## Dependence of the lattice parameter a of Al4GaSb5 (Imm2) on share of Al replaced by In

The target is a lattice parameter a of 4.50 Å for Al4GaSb5 (Imm2), to within 0.01 Å. The setting varied is share of Al replaced by In, and each run uses r2SCAN in VASP 6.6.1. Runs exist for 0, 25, 50, 75 and 100 % only.

A first calculation at 0 % returns 4.37 Å. Too low a value at the very first setting, which lies at one end of the range, leaves settings on one side only. Of these, 25 % is tried next and gives 4.42 Å. On a straight line through the previous two results the target falls at about 65 %. Running at 75 %, the nearest setting, gives 4.52 Å. Between 25 % and 75 % the target must be crossed. At 50 %, in that interval, the result is 4.47 Å. No setting meets the target. Neighbouring settings 50 % and 75 % give results on either side of 4.50 Å, both outside the tolerance. Of the two, 75 % comes closest with 4.52 Å, and a linear interpolation places the target at about 65 %.